Finding the biaxial strain in the (10-10) plane that gives ScAlInN3 (P3m1) the wanted mean nearest-neighbour distance

The goal is a mean nearest-neighbour distance of 2.161 Å, within 0.002 Å, for ScAlInN3 (P3m1). The setting to adjust is the biaxial strain in the (10-10) plane, and each run uses MACE-MPA-0 in MACE. Runs can only be set up at the following settings: -2.25, -1.5, -0.75 and 0 %.

Starting at 0 %, the result is 2.188 Å.
So far the result is too high, and it is known that stretching a crystal usually moves its atoms apart. The search therefore continues with -0.75 % and obtains 2.174 Å.
Taking a straight line through the last two points, the target falls at about -1.45 %. Running at the nearest setting, -1.5 %, gives 2.160 Å.
Since this is within the tolerance, no further runs are needed. In total the search took three runs.